Tuning the mean nearest-neighbour distance of CdCu2SnSe4 (I-42m) by pressure

The aim is to find the pressure that gives CdCu2SnSe4 (I-42m) a mean nearest-neighbour distance of 2.4084 Å, to within 0.0020 Å. Runs with LDA in CP2K 2026.2 settle the question. Runs are available only at the following settings: 0, 1, 2 and 4 GPa.

The first calculation is done at 0 GPa and comes out at 2.4314 Å. Going to 2 GPa is the natural next step, because the value is too high and pressure usually brings the atoms closer together. The run at 2 GPa gives 2.4087 Å. At 2 GPa the value is 2.4087 Å, which meets the target of 2.4084 Å. This took two runs in all.